Locating a desired value of band gap among crystals that contain scandium

Among 11 crystals that contain scandium, a crystal with a band gap of 3.888 eV, within 0.200 eV, was sought by calculating the band gap of one candidate after another with RPBE in GPAW. The underlying structures are those obtained from an earlier relaxation with PBEsol. For all candidates, the mean atomic mass is known beforehand, as shown below.

```
candidate,mean atomic mass (u)
ScInCo6N2 (P4/mmm),54.14
Sc2AlGaO6 (R3),28.26
ScAlGaInO6 (Cm),35.25
Sc2TiSiO7 (Cm),25.26
Sc2InN3 (C2/m),41.13
ScTaSbP (P-6m2),94.66
Sc2AlP3 (P-6m2),34.97
ScZr2AgO6 (I-42m),43.13
ScGa2InO6 (R3),39.52
Sc2O3 (Ia-3),27.58
ScAlGa2O6 (Cm),30.74
```

For crystals that contain scandium, earlier calculations indicate that the band gap is mostly smaller where the mean atomic mass is higher. The search made use of this.

Starting with ScAlGaInO6, the calculation gives a band gap of 2.999 eV.

This is too low, so a crystal with a lower mean atomic mass is taken next: Sc2TiSiO7, with a mean atomic mass of 25.26 u. It gives 4.177 eV.

Drawing a straight line through the last two points suggests a mean atomic mass of roughly 27.71 u, and Sc2O3, at 27.58 u, is the closest candidate left. Its value is 3.893 eV.

Its result meets the target of 3.888 eV within the tolerance, which identifies it as the crystal sought.